## Picking one of the crystals that contain arsenic by its band gap

We search 14 crystals that contain arsenic for one with a band gap of 0.344 eV, give or take 0.070 eV, running r2SCAN in GPAW 26.7.0 for one candidate at a time. We take structures that were relaxed beforehand with LDA, not with the method of these calculations.

We already have the mean atomic mass of each candidate, listed here:

| candidate | mean atomic mass (u) |
|---|---|
| BeGeAs2 (R3m) | 57.9 |
| GaAlAs2 (Cm) | 61.6 |
| Al3Ga5As5P3 (P3m1) | 56.1 |
| AlGa3As3P (Pm) | 61.5 |
| AlGaSbAs (Pm) | 73.3 |
| In2AsP (Pmn2_1) | 83.9 |
| CaBe2As2 (P-3m1) | 41.6 |
| Ga5InAs3P3 (P3m1) | 65.1 |
| In3AsPN (P3m1) | 77.4 |
| Ga2InSb2As (I-4m2) | 95.5 |
| CsZnBAsPO8 (P1) | 34.1 |
| In3AsP2 (P3m1) | 80.2 |
| Al3As2P (P3m1) | 43.6 |
| BaSrPt2As2 (P-3m1) | 127.5 |

Earlier results for crystals that contain arsenic show that those with a higher mean atomic mass mostly have a smaller band gap. This guides the choice of candidates.

First candidate: In3AsP2. Its band gap comes out at 0.814 eV.

We need a lower value and turn to In2AsP, with a higher mean atomic mass of 83.9 u. It returns 0.696 eV.

That is too high, so we move to a crystal with a higher mean atomic mass: Ga2InSb2As, at 95.5 u. It gives 0.328 eV.

That settles it. This crystal is the one sought, found after three runs.